The minimum direct gap of crystals that contain lead: locating a target value

The question to be answered is which of 13 crystals that contain lead has a minimum direct gap of 3.03 eV, within 0.09 eV. The minimum direct gap is calculated for one candidate at a time with r2SCAN+rVV10 in the unnamed plane-wave code. For each candidate, the formation energy has been calculated previously. These values are collected in the table.

| candidate | structure | formation energy (eV/atom) |
|---|---|---|
| KPb2BiO6 | I-42m | -1.175 |
| HfTiPb2O6 | Pmm2 | -2.701 |
| Pb3TeO6 | Cmcm | -1.122 |
| LuPbAsI2 | P-6m2 | -0.680 |
| SiPbTeC | R3m | 0.577 |
| K2SnPbI6 | P4/mmm | -1.178 |
| CaTi2PbO6 | P4/mmm | -3.019 |
| ZnPbS2 | P6_3mc | -0.756 |
| Pb3SeO6 | Cmcm | -1.128 |
| ZnSnPbSe4 | I-4 | -0.462 |
| La2SnPbO6 | R-3 | -2.643 |
| SiPbS4 | P-4m2 | -0.346 |
| SrZr2PbO6 | Pmm2 | -3.186 |

For crystals that contain lead, earlier results indicate that the minimum direct gap is mostly smaller where the formation energy is higher. This trend is used in choosing the next candidate. Pb3SeO6 is calculated first. The result is 2.43 eV. This is too low, so a crystal with a lower formation energy is taken next: K2SnPbI6, whose formation energy is -1.178 eV/atom. It gives 0.77 eV. The result for K2SnPbI6 has moved away from the target, contrary to the rule of thumb, so the formation energy is evidently not all that matters. The search is nevertheless continued. Since the result falls short of the target, the next candidate should have a lower formation energy. SrZr2PbO6 is chosen (-3.186 eV/atom), and 3.90 eV is obtained. If the last two results are joined by a straight line, the target corresponds to a formation energy of roughly -2.628 eV/atom. Among those not yet calculated, La2SnPbO6 (-2.643 eV/atom) is nearest, and the result is 3.06 eV. This result is within the tolerance of the target, so the search among the crystals is complete.